The task here is to find, among 8 crystals of space group Cmmm that contain oxygen, a crystal whose maximum atomic spin moment is 3.663 μB within 0.070 μB. Each candidate is calculated in turn with PBE in FLEUR.

Earlier calculations provide the density of states near the Fermi level of every candidate. These values are collected in the following table.

```
candidate  DOS within 0.2 eV of the Fermi level (states/eV per atom)
MoGeO4                                                         0.393
MnPtO4                                                         0.314
MnCrO4                                                         0.303
NbVO4                                                          0.554
HfVO4                                                          0.484
NbRuO4                                                         0.570
VWO4                                                           0.439
MnWO4                                                          0.286
```

For crystals of space group Cmmm that contain oxygen, earlier results indicate that the maximum atomic spin moment is mostly smaller where the density of states near the Fermi level is higher. The choice of candidates follows this trend.

Our first calculation is for NbRuO4, and the result is 0.691 μB. We are below the target, so a crystal with a lower density of states near the Fermi level comes next. For MnWO4, with 0.286 states/eV per atom, the value is 3.700 μB. This crystal therefore meets the target of 3.663 μB within the tolerance, and the search ends after two runs.